## Target density of states near the Fermi level among films with (110) faces

A density of states near the Fermi level of 0.35 states/eV per atom, within 0.03 states/eV per atom, is looked for among 13 films with (110) faces. Candidates are calculated singly with PBE in VASP. For reference, mean nearest-neighbour distance is listed below for all candidates, taken from calculations made earlier.

```
candidate,crystal structure,film,mean nearest-neighbour distance (Å)
NiSi(110),Pnma,8.4 Å,2.235
ScHfCo2(110),Heusler,8.9 Å,2.594
Al2NiRu(110),P4/mmm,8.5 Å,2.506
Hf2CoPtSi2(110),–,"8 Å, Pt at the surface",2.421
Ti2Zn(110),I4/mmm,4.3 Å,2.663
Ga2Ni3Sb2(110),C2/m,3.6 Å,2.369
VNiPt(110),Imm2,8.7 Å,2.505
Mo(110),bcc,13.4 Å,2.680
ZrN(110),rock salt,11.4 Å,2.223
Ni3Sn4(110),C2/m,7.7 Å,2.558
Mg2Sc3Ag5(110),–,"12 Å, Mg at the surface",2.903
NiPdSi(110),half-Heusler,5.9 Å,2.346
MnFeCoPt(110),P4mm,6.1 Å,2.483
```

Among films with (110) faces, a larger mean nearest-neighbour distance has mostly been found together with a higher density of states near the Fermi level in earlier results. The choice of the next candidate was guided by this. The first candidate is Mg2Sc3Ag5(110), for which 0.77 states/eV per atom is obtained. The result is above the target. Mo(110), whose mean nearest-neighbour distance is smaller (2.680 Å), is calculated next, and 0.83 states/eV per atom is obtained. Against the rule of thumb, Mo(110) led further from the target, which shows that more than the mean nearest-neighbour distance matters. The search is continued nonetheless. Since the value is too high, a smaller mean nearest-neighbour distance is looked for. MnFeCoPt(110) (2.483 Å) is chosen and gives 0.64 states/eV per atom. The value lies above the target, and a candidate with a smaller mean nearest-neighbour distance is taken: NiPdSi(110) (2.346 Å), which gives 0.33 states/eV per atom. This crystal is therefore the one that was sought, and the search ends after four runs.